The aim is to find the pressure at which the mean nearest-neighbour distance of YScAl2O6 (P-3m1) reaches 1.885 Å, within 0.001 Å. Calculations with LDA in CP2K are used to answer this. Because the runs were restricted to 0, 2.5, 5 and 10 GPa, intermediate settings are not considered here.

A first calculation is made at 0 GPa and gives 1.899 Å. As the result is too high and pressure usually brings the atoms closer together, the search moves to 5 GPa. That run gives 1.885 Å. This lies within the tolerance, and the search ends.